The aim is to establish, by PBEsol calculations in Quantum ESPRESSO, the share of Zn replaced by Hg at which the mean nearest-neighbour distance of MgZnO2 (P-4m2) equals 2.05 Å to within 0.01 Å. Calculations can only be run at the following settings: 0, 33.3, 66.7 and 100 %.

We began at 66.7 %, which gives 2.02 Å. This is too low, and a single run does not show which way to go, so a second run was made at 33.3 %. It gives 1.99 Å. The last step went the wrong way, so the next run was at 100 %, on the other side. It gives 2.05 Å. That lies within tolerance, and no further runs are needed.